**Search for a target density among crystals that contain platinum**

The question is which of 14 crystals that contain platinum has a density of 17.95 g/cm³, within 0.30 g/cm³. The density is calculated with EAM in LAMMPS, one candidate at a time. The table below gives the known mean atomic mass of every candidate.

```
candidate            mean atomic mass (u)
Fe2Co3Pt (Cmmm)                        81
Co2NiPt (P4/mmm)                       93
AgAuPt2 (C2/m)                        174
CuPt (Pmmn)                           129
Al2CoPt (Heusler)                      77
FeCoNi4Pt6 (I4/mmm)                   127
Cu6AuPt (Fm-3m)                        97
Cu2AgPt (Pmm2)                        108
Fe2CoPt (I4/mmm)                       91
Co5NiPt2 (Immm)                        93
Fe6CoPt (P4/mmm)                       74
Ni2Pt (P-3m1)                         104
Fe2Ni5Pd4Pt (Pm)                       85
NiPt (CsCl type)                      127
```

In earlier results for crystals that contain platinum, the mean atomic mass and the density mostly rise together, and this relation guided which candidate came next. Starting with Cu2AgPt, the calculation gives a density of 13.12 g/cm³. Too low a value calls for a higher mean atomic mass, so AgAuPt2, with 174 u, follows and gives 18.52 g/cm³. This is too high, so a crystal with a lower mean atomic mass is taken next: CuPt, with a mean atomic mass of 129 u. It gives 16.66 g/cm³. The search ended without a match. Taken together, the results and the rule that guided the search place the sought crystal at a mean atomic mass between 129 u and 174 u, yet none of the remaining candidates falls within that interval. The closest value obtained was that of AgAuPt2, at 18.52 g/cm³.